Target: a band gap of 2.548 eV, within 0.100 eV. The candidates are 11 films that contain cadmium. Their band gap is calculated one by one with PBE in VASP.

Earlier calculations give the mean nearest-neighbour distance of each candidate. The table lists them.

```
candidate,crystal structure,film,mean nearest-neighbour distance (Å)
Mg5Cd(010),C2/m,14.3 Å,3.0919
MgCd4TeS4(100),I-4m2,8.6 Å,2.5226
Zn3Cd2Te3Se2(11-20),R3m,6.6 Å,2.5766
Cd3HgSe2S2(010),Cm,4.3 Å,2.5196
Cd3SeS2(11-20),P3m1,4.3 Å,2.5065
Mg3Cd(10-10),P6_3/mmc,10.9 Å,3.0760
HfCdO3(001),C2/m,21.2 Å,2.0696
CaCd2As2(11-20),P-3m1,8.9 Å,2.7699
Mg4CdS5(11-20),R3m,6.1 Å,2.4122
CdHgSeS(11-20),–,"9 Å, S at the surface",2.5345
Mg2CdO3(010),Immm,4.5 Å,2.1687
```

The candidates are films that contain cadmium. For such films that contain cadmium, earlier results link a larger mean nearest-neighbour distance with a smaller band gap in most cases. The choice relies on this link.

CaCd2As2(11-20) is calculated first. Its band gap is 0.399 eV. The value falls short. A smaller mean nearest-neighbour distance should help. HfCdO3(001) has 2.0696 Å and gives 2.501 eV. This is the crystal sought. The search is complete.